## Looking through crystals of space group Amm2 for a set formation energy

Here are 10 crystals of space group Amm2. We want one whose formation energy comes to -1.108 eV/atom, within 0.050 eV/atom. Candidates are calculated one after another with PBEsol in GPAW. The mean atomic mass of each candidate is known in advance, as the table shows:

```
candidate    mean atomic mass (u)
Hf3MoN2                     109.9
Ru2W3Mo                     141.6
NaInCu2O4                    41.1
CaCdPtSn                    116.6
Zr3HfSi8                     56.4
In3Ag7Au2                   124.5
CuPt                        129.3
Mg5ZnBiAsP2                  53.3
ZnHg3S4                      99.4
KHf2BiO6                     70.1
```

Past calculations on crystals of space group Amm2 point to a trend. A higher mean atomic mass mostly comes with a higher formation energy. This guides the choice of candidates.

The search opens with KHf2BiO6. Its formation energy is -2.702 eV/atom. The result falls short. We turn to a crystal with a higher mean atomic mass: Ru2W3Mo, at 141.6 u. Its result is 0.169 eV/atom. Following a straight line through the last two points leads to a mean atomic mass of about 109.8 u. Among the remaining crystals, Hf3MoN2 is closest, at 109.9 u. It yields -1.119 eV/atom. That makes this crystal the answer. It took three runs to find it.